### Finding the thickness of a film with (10-10) faces that gives LiTiS2 (P-3m1) a wanted mean nearest-neighbour distance

The task is to find the thickness of a film with (10-10) faces at which the mean nearest-neighbour distance of LiTiS2 (P-3m1) reaches 2.4184 Å, within 0.0004 Å. We answer it with PET-OMat-S calculations in UPET 0.3.1. Calculations are available only at 5.9, 8.8, 11.7 and 14.7 Å, so the answer has to be chosen from among these settings.

The search opens with a run at 14.7 Å, which gives 2.4423 Å.

We started at one end of the available settings, and the value there is too high. Only the settings on the opposite side can help, so the next run uses 11.7 Å and yields 2.4194 Å.

Since the last step helped without reaching the target, we continue in the same direction to 5.9 Å. The result is 2.4120 Å.

With the target between the values at 5.9 Å and 11.7 Å, a run at 8.8 Å in between is the natural next step. It yields 2.4183 Å.

With this result inside the tolerance, the search is finished.